Our goal is a crystal with a formation energy of -0.466 eV/atom, within 0.050 eV/atom, chosen from 9 crystals that contain lead. The calculations use PET-OMat-S in UPET 0.3.1, and we run them for one candidate at a time. The table below lists the mean nearest-neighbour distance of each candidate, known from earlier calculations.

| candidate | mean nearest-neighbour distance (Å) |
|---|---|
| Ge5Sn2Pb3 (I-4m2) | 2.74 |
| TiSnPb3C3 (P3m1) | 2.32 |
| CoCu2PbSe4 (I-42m) | 2.42 |
| Si2PbC3 (P6_3mc) | 1.94 |
| Pb3SeS2 (P-3m1) | 3.03 |
| Sn4PbSe5 (I4/mmm) | 3.01 |
| CdPbS2 (C2/m) | 2.73 |
| TiCuPbH6 (F-43m) | 1.88 |
| Si3Ge2Pb3C4 (Cm) | 2.09 |

Earlier results for crystals that contain lead show that those with a larger mean nearest-neighbour distance mostly have a lower formation energy. We can use this to guide our choice among the candidates.

First we take Si2PbC3, for which the formation energy is 0.544 eV/atom.

The result is above the target. Moving to a larger mean nearest-neighbour distance leads to CdPbS2, whose mean nearest-neighbour distance is 2.73 Å. The calculation gives -0.510 eV/atom.

CdPbS2 meets the target with -0.510 eV/atom. The search took two runs.